This search went through 13 crystals that contain phosphorus to find one with a mean nearest-neighbour distance of 2.406 Å, within 0.010 Å, with the mean nearest-neighbour distance obtained for each candidate in turn from PET-MAD-S 1.6 calculations in UPET 0.3.1. The mean atomic mass of each candidate was already known and is listed below.

```
candidate,structure,mean atomic mass (u)
Al5As3P2,Cm,42.2
Rb2K2ZnP2,R3m,53.8
In8SbAs4PN2,P1,87.4
Ga2SbAsP2,Imm2,66.3
In2SbP,P-4m2,95.6
KAg2PS4,I-42m,51.8
AlSbP2,R3m,52.7
CaCd2P2,P-3m1,65.4
Cd2Sn2Sb3P,C2,107.3
BaNaIn3P4,P-43m,69.9
GaIn2As2P,I-4m2,80.0
HfMoP,P-62m,101.8
AlBSbP,P3m1,47.6
```

Previous results for crystals that contain phosphorus pointed to a larger mean nearest-neighbour distance in those with a higher mean atomic mass, and this served as the guide for the search.

First, HfMoP was calculated, giving a mean nearest-neighbour distance of 2.572 Å. The result was above the target, and we moved to a lower mean atomic mass with GaIn2As2P (80.0 u), which gave 2.521 Å. That was too high, so a crystal with a lower mean atomic mass came next: Ga2SbAsP2, whose mean atomic mass was 66.3 u. It gave 2.450 Å. A straight line through the last two results put the target at a mean atomic mass of about 57.8 u. Of the candidates left, Rb2K2ZnP2 came nearest, at 53.8 u, and it gave 2.874 Å. Against expectation from the rule of thumb, the value for Rb2K2ZnP2 moved away from the target, so other factors besides mean atomic mass played a part. The search was continued. With the result too high, we chose Al5As3P2, whose mean atomic mass of 42.2 u was lower. Its calculation gave 2.401 Å. This was the crystal in question, found after five runs.